At which biaxial strain in the (001) plane does the mean nearest-neighbour distance of AgF (CsCl type) come to 2.572 Å, within 0.001 Å? We answer this with calculations using PBEsol in VASP 6.6.1. The setup permits runs at -2, -1, 0, +1 and +2 %. No intermediate or further settings enter the calculation.

Starting at 0 %, we find 2.557 Å.

The current value is too low. Since stretching a crystal usually moves its atoms apart, the search moves to +2 %, which gives 2.572 Å. This lies within the tolerance, and the search ends after two runs.